## ZrHf2O6 (P-3m1): control of the volume per atom by variation of the pressure

Runs at different values of the pressure were performed with PET-MAD-S 1.6 in UPET in order to bring the volume per atom of ZrHf2O6 (P-3m1) to 10.713 Å³, within 0.020 Å³. The set of settings for which runs are possible is limited to 0, 2.5, 5 and 10 GPa.

At 0 GPa, a value of 10.811 Å³ is obtained. The last value was found to be too high. This points to the side of 5 GPa, because pressure lowers the volume per atom, and a value of 10.614 Å³ was obtained with that setting. A linear estimate from the last two runs places the target at about 2.5 GPa. The calculation is therefore performed at 2.5 GPa, the closest available setting, and yields 10.710 Å³. The target value, 10.713 Å³, is thus reached within the tolerance, and the search was stopped.